# Looking among crystals that contain indium for a given minimum direct gap

I go through 11 crystals that contain indium one by one, calculating the minimum direct gap with r2SCAN in the unnamed code, until one is within 0.03 eV of 0.33 eV. Earlier calculations give the following volume per atom for the candidates:

```
candidate	structure	volume per atom (Å³)
AlIn4Sb5	Cm	33.945
La2Sc2Ga2InN7	Imm2	13.130
YIn4N5	C2/m	13.032
Ga2InBP4	P3m1	19.367
GaInN2	Cm	13.378
AlGaIn2N4	I-4	13.014
GaInTe2	I222	31.026
ThIn4C4	I4/m	16.370
GaInN2	P-3m1	13.075
Ga3InAs4	P-43m	24.126
In2GeTe	I-42d	32.755
```

In earlier results for crystals that contain indium, volumes per atom and minimum direct gaps mostly move in opposite directions, a larger volume per atom with a smaller minimum direct gap. That guides which candidate I try.

First candidate: GaInN2 (P-3m1). Its minimum direct gap comes out as 1.11 eV. The result is too high. Next is In2GeTe, with a volume per atom of 32.755 Å³, which is larger. It gives 0.17 eV. A straight line through the last two results puts the target at a volume per atom of about 29.405 Å³. Of the candidates left, GaInTe2 is nearest (31.026 Å³), and it gives 0.30 eV. This crystal meets the target of 0.33 eV, and the search is over.